## LaGa2Ni (Cmmm): finding the pressure that gives the wanted density

This report tracks a search: we vary the pressure for LaGa2Ni (Cmmm) until its density reaches 7.89 g/cm³ within 0.04 g/cm³, calculating with r2SCAN in VASP. At present the workflow accepts just the settings 0, 3, 6, 9 and 12 GPa.

We start at 0 GPa and get 7.10 g/cm³. The result so far is too low. Since pressure raises the density, the search moves to 6 GPa, which gives 7.53 g/cm³. The last two runs define a straight line that meets the target at roughly 11.0 GPa. We take 12 GPa, the nearest available setting, and obtain 7.90 g/cm³. This falls within the tolerance, which completes the search in three runs.

The next table summarizes all runs described above, in the order in which we carried them out.

| pressure (GPa) | density (g/cm³) |
|---|---|
| 0 | 7.10 |
| 6 | 7.53 |
| 12 | 7.90 |